A target band gap among crystals with the rock-salt structure that contain fluorine

The question now is which of 8 crystals with the rock-salt structure that contain fluorine has a band gap of 5.498 eV, to within 0.200 eV. I calculate the band gap with PBEsol in Quantum ESPRESSO, one candidate at a time. Each candidate comes with a known mean atomic mass, given in this table.

| candidate | mean atomic mass (u) |
|---|---|
| KF | 29 |
| LiF | 13 |
| AgF | 63 |
| RbF | 52 |
| CuF | 41 |
| AuF | 108 |
| CsF | 76 |
| TlF | 112 |

Earlier results tell me that, for crystals with the rock-salt structure that contain fluorine, the band gap mostly goes down when the mean atomic mass goes up. This guides which candidate I try next.

To begin, I calculate KF and obtain a band gap of 6.190 eV. That is too high, so I turn to a crystal with a higher mean atomic mass: RbF, at 52 u. It gives 5.623 eV. This is near enough to 5.498 eV, and I take this crystal as the one sought.